**Screening crystals that contain aluminium for a target transverse speed of sound**

There are 9 crystals that contain aluminium. We need one with a transverse speed of sound of 2.37 km/s within 0.06 km/s. Each candidate is run separately with MACE-MPA-0 in MACE 0.3.16.

Known mean atomic mass for all candidates:

| candidate | structure | mean atomic mass (u) |
|---|---|---|
| Sc2TiAlO6 | R32 | 26 |
| AlGa6InO12 | P1 | 38 |
| LuAl2InO6 | R3 | 44 |
| ZnAl6In3 | P1 | 57 |
| AlIn5As6 | Cm | 88 |
| Al2In2SbAs2P | P1 | 73 |
| AlGa2P3 | P3m1 | 43 |
| AlGa2SbAs2 | P3m1 | 73 |
| AlGa7As7P | Cm | 67 |

For crystals that contain aluminium, earlier results show a trend: those with a higher mean atomic mass mostly have a lower transverse speed of sound. The search uses this.

We start with AlGa7As7P. Result: 2.69 km/s.

The result is above target. We move to a higher mean atomic mass and pick Al2In2SbAs2P (73 u). Result: 2.42 km/s.

This is the crystal in question, and the search is done.